The question is which thickness of a hydrogen-capped film with (110) faces brings the minimum direct gap of SnC (zinc blende) to 3.85 eV, within 0.07 eV. Calculations with GLLB-SC in GPAW answer it. Structure relaxation used a different method: PBEsol. The available settings are 5.3, 7.1, 8.9 and 10.7 Å. No others can be run.

At 7.1 Å, the first result is 3.17 eV. The result lies below the target. With one point, the trend is unknown. The next run, at 10.7 Å, gives 2.46 eV. The result moved away from the target. So the search turns to 5.3 Å, on the opposite side. The result is 3.84 eV. This matches the target within the tolerance. The search ends here.